**Which of the crystals of three elements has the effective electron mass we want**

Finding which of the 14 crystals of three elements has an effective electron mass of 0.50 mₑ, within 0.02 mₑ, meant calculating the candidates one after the other, which I did with rev-vdW-DF2 in VASP. Earlier calculations give the band gap for every candidate, and I have collected these in the following table.

```
candidate	structure	band gap (eV)
GeSnO2	Cmc2_1	1.51
Hf4Se7S	P3m1	0.32
Cd2TeS	P-4m2	0.36
AlIn2Se3	P1	0.69
In2B3N5	Fmm2	1.87
MgPbSe2	Cm	0.62
Ge2Bi2Se5	P-3m1	0.30
GeSnS2	Cc	1.06
In2ICl	Amm2	1.02
InSbSe	Pm	0.71
Ge3Pb5O8	Cm	0.76
Ba3SnI8	P3m1	1.58
PtSnS4	C2/m	0.69
Ge4TeSe3	Cmc2_1	0.47
```

The choice was guided by earlier results for crystals of three elements, where those with a larger band gap mostly also have a larger effective electron mass.

For PtSnS4, the first one I calculated, the result was 0.42 mₑ. That is too low, so next I took a crystal with a larger band gap: In2ICl, whose band gap is 1.02 eV. It gave 0.25 mₑ. In2ICl did not behave as the rule of thumb suggested and moved the result away from the target. Evidently the band gap is not the whole story, and I kept going. To bring the value up, the next candidate needed a larger band gap, so I took GeSnO2 (1.51 eV), which gave 0.44 mₑ. A straight line through the last two results puts the target at a band gap of about 1.66 eV. Of the crystals left, Ba3SnI8 comes nearest, at 1.58 eV, and it gave 0.50 mₑ. This is therefore the crystal the search was meant to find, reached after four runs.